Among 13 crystals of space group P2_1/c, we look for one with a minimum direct gap of 1.25 eV, within 0.10 eV. We calculate candidates one by one with PBEsol in VASP 6.6.1.

From earlier calculations, each candidate has the following mean nearest-neighbour distance:

```
candidate,mean nearest-neighbour distance (Å)
LiNbO3,1.9031
CO2,1.3709
HfTiO4,1.9683
La2MgTiO6,2.0524
HfSnO4,2.0649
AgSb2,2.7201
Sr2TaInO6,2.1076
YScAl2O6,1.8445
Au2BiS3,2.3613
HfO2,2.0654
CsSb,3.3143
CaBiO3,2.1837
BeAgN,1.8286
```

Earlier results on crystals of space group P2_1/c point to a trend: where the mean nearest-neighbour distance is larger, the minimum direct gap is mostly smaller. This trend guides the choice.

Our first choice, Sr2TaInO6, yields 4.25 eV. Too high. A larger mean nearest-neighbour distance should help, so we try AgSb2 (2.7201 Å) and get 0.54 eV. The result falls short, so we pick Au2BiS3, whose mean nearest-neighbour distance is smaller at 2.3613 Å. We obtain 0.73 eV. That is too low, so we turn to a crystal with a smaller mean nearest-neighbour distance: CaBiO3, with 2.1837 Å. It gives 1.21 eV. With this crystal the search is complete after four runs, since it is the one we are looking for.